# The share of Ca replaced by Sr that brings Ca3BiN (Pm-3m) to a chosen Debye temperature

At what share of Ca replaced by Sr does the Debye temperature of Ca3BiN (Pm-3m) reach 367 K, within 4 K? Calculations with PBEsol in VASP 6.6.1 answer the question. Runs were possible at a fixed set of values, namely 0, 33.3, 66.7, 83.3 and 100 %.

At 33.3 %, the first calculation yields 332 K.

This falls short of the target. With only one run, the right direction is unknown. A second run at 66.7 % gives 304 K.

The value got worse, not better. We turn around and run at 0 %. It gives 368 K.

It lies within the tolerance of the target. No further run is needed.